Here we search 13 crystals of three elements for one with a mean nearest-neighbour distance of 2.968 Å, accepting a deviation of 0.040 Å. The calculations, made one candidate at a time, use PET-OMat-S in UPET. We already know the mean atomic mass of all candidates. It is listed below.

| candidate | mean atomic mass (u) |
|---|---|
| CoNiCu (C2/m) | 60 |
| Co8SiN (P-42m) | 51 |
| Ag2AuIr (Pmm2) | 151 |
| Rb2HfF6 (P-3m1) | 51 |
| Sr3AsN (Pnma) | 70 |
| InAg9Sn2 (P-6m2) | 110 |
| CoPtSi2 (Pmm2) | 78 |
| CsSrI3 (cubic perovskite) | 120 |
| K3SbO4 (P-43n) | 38 |
| VBiSe4 (Cm) | 96 |
| ZrSiO4 (I-4m2) | 31 |
| TiSi2O6 (C2) | 22 |
| LiPdPt3 (P2_1/m) | 140 |

It helps to know a trend seen in earlier results for crystals of three elements: a higher mean atomic mass usually comes with a larger mean nearest-neighbour distance. We rely on this trend when picking candidates.

We begin with ZrSiO4. Its mean nearest-neighbour distance comes out as 1.847 Å. We are below the target, so we look for a higher mean atomic mass. The choice falls on CsSrI3, with 120 u, which gives 3.507 Å. If we draw a straight line through the last two results, we expect the target near a mean atomic mass of 91 u. The closest remaining crystal is VBiSe4 (96 u), which yields 2.560 Å. Assuming a straight line through the two most recent points, the target should correspond to a mean atomic mass of about 106 u. We therefore calculate InAg9Sn2, whose mean atomic mass of 110 u is closest, and obtain 2.944 Å. This crystal therefore meets the target of 2.968 Å, and the search is complete. It took four runs.